A screen of crystals of space group Imma for a chosen band gap

This search asks which of 10 crystals of space group Imma reaches a band gap of 6.38 eV, within 0.10 eV. The band gap is computed for a single candidate at each step, with PBE in FLEUR. We already have the mean atomic mass for all candidates, as listed below.

| candidate | mean atomic mass (u) |
|---|---|
| SrZrO3 | 45.4 |
| TiSnS4 | 49.1 |
| YCoCu | 70.5 |
| SrSnO3 | 50.9 |
| MgGaInO4 | 39.0 |
| ZrVZn | 69.2 |
| Si4Ge | 37.0 |
| MgF2 | 20.8 |
| YZnIn | 89.7 |
| YNiCu | 70.4 |

We let earlier results for crystals of space group Imma guide the choice. In those, the ones with a higher mean atomic mass mostly have a smaller band gap.

First up is SrZrO3. Its band gap is 3.56 eV. Since the result is below the target, we pick a crystal with a lower mean atomic mass, namely MgF2 (20.8 u). It gives 6.42 eV. This is close enough, so the search ends with this crystal after two runs.